At which strain along [100] under uniaxial stress does the minimum direct gap of Al3As2P (I-4m2) come to 1.82 eV, within 0.01 eV? Runs with PBE in the unnamed code were made to find out. No runs were possible between or beyond the listed settings, which were -2.25, -1.5, -0.75 and 0 %.

The search began at -2.25 %, which gave 1.72 eV. With the first run already at the end of the available settings and its result too low, only one side was left to search. The run at -1.5 % followed and gave 1.77 eV. A straight line through the last two runs reached the target at about -0.75 %. The nearest setting available, -0.75 %, gave 1.82 eV. This was close enough to 1.82 eV, and the search was closed after three runs.